The target is a lattice parameter a of 25.7751 Å for Mo4Se7S (Cm), with a tolerance of 0.0600 Å. The setting varied is the pressure. Each run uses r2SCAN+rVV10 in VASP 6.6.1. Only the settings 0, 1, 2, 3 and 4 GPa were available for the runs.

The first run, at 2 GPa, gives 25.9824 Å.
The value obtained so far is too high. Since pressure usually shortens the lattice parameters, the search moves to 3 GPa. This run gives 25.7362 Å.
The result is within the tolerance. No further runs are needed.